The aim is to find the biaxial strain in the (0001) plane that brings the density of Hf2CN4 (P-3m1) to 8.14 g/cm³, to within 0.02 g/cm³. Calculations use r2SCAN in the unnamed code. The available settings are 0, +1, +2 and +3 %, and runs are limited to these.

The first run, at +1 %, gives 8.10 g/cm³. The value so far is too low. Since stretching a crystal usually lowers its density, the next run uses 0 %, which gives 8.20 g/cm³. Neither 0 % nor +1 %, which are neighbours among the available settings, gives a result within the tolerance, although 8.14 g/cm³ lies between the two. Of these, +1 % is closer, with 8.10 g/cm³. A linear estimate places the target near +0.6 %.